For ZnS (wurtzite), the aim is a lattice parameter a of 3.9171 Å, within 0.0200 Å, and the quantity to be varied is the share of Zn replaced by Hg. The calculations were carried out at the Stillinger-Weber level in LAMMPS 22 Jul 2025. Calculations are, however, available only at 0, 25, 50, 75 and 100 %, so the answer must be drawn from these settings alone.

A first calculation at 50 % produces 3.9802 Å. The result lies above the target, but one run cannot indicate the direction to move. A second run at 100 % gives 4.1423 Å. A straight line through the last two runs reaches the target at about 31 %. The nearest available setting is 25 %, which gives 3.9124 Å. The result lies within the tolerance, so no further runs are needed.